For Fe2NiPt (Cmmm), we search for the biaxial strain in the (010) plane that gives a maximum atomic spin moment of 2.70 μB, within 0.01 μB, using PBEsol as implemented in VASP 6.6.1. We compute this quantity only at -3, -1.5, 0, +1.5 and +3 %.

The search begins at +3 %, which yields 2.74 μB. The search starts at one end of the range, where the value turns out too high. The remaining settings all lie on one side, and the run with +1.5 % returns 2.70 μB. This run satisfies the tolerance and completes the search.